### YC2 (I4/mmm) and pressure: a step-by-step search for a wanted c-axis Drude plasma energy

In this example we want to find the pressure at which the c-axis Drude plasma energy of YC2 (I4/mmm) comes to 8.23 eV, within 0.02 eV. We answer this with calculations using r2SCAN in the unnamed code. Only 0, 3, 6 and 12 GPa are available as settings for the runs, and any answer must be chosen from among them.

Our first calculation, at 12 GPa, yields 8.35 eV. Since the first run sat at the edge of the available settings and its value was too high, all remaining candidates lie on one side. Of these, 6 GPa comes next, and it gives 8.22 eV. This is close enough to 8.23 eV to count as a match, so no further runs are needed. In total we made two runs.